The band gap of crystals that contain nitrogen: locating a chosen value

One at a time, 9 crystals that contain nitrogen are calculated with LDA in Quantum ESPRESSO 7.5 until one shows a band gap of 0.45 eV, within 0.08 eV. Structural relaxation preceded these calculations and was done with PBEsol.

The following table gives the known mean atomic mass of each candidate.

```json
[
  {"candidate": "Zr3Hf3SiC2N3 (Cm)", "mean atomic mass (u)": 75},
  {"candidate": "Sc3AlN4 (Pmmm)", "mean atomic mass (u)": 27},
  {"candidate": "Ti2N2O (Cmc2_1)", "mean atomic mass (u)": 28},
  {"candidate": "Ga2InN3 (P3m1)", "mean atomic mass (u)": 49},
  {"candidate": "AlIn3N4 (R3m)", "mean atomic mass (u)": 53},
  {"candidate": "GaInN2 (Pmc2_1)", "mean atomic mass (u)": 53},
  {"candidate": "Hf2Ti3SiCN3 (Imm2)", "mean atomic mass (u)": 58},
  {"candidate": "AlN (Pa-3)", "mean atomic mass (u)": 20},
  {"candidate": "AlGaIn2N4 (R3m)", "mean atomic mass (u)": 48}
]
```

The choice is guided by earlier results for crystals that contain nitrogen: in these, a higher mean atomic mass mostly comes with a smaller band gap.

1. The first candidate is AlIn3N4, and its band gap comes out as 0.16 eV.
2. Too low a result calls for a lower mean atomic mass, and AlGaIn2N4, with 48 u, gives 0.40 eV.

The crystal thus meets the target within the tolerance, and the search ended.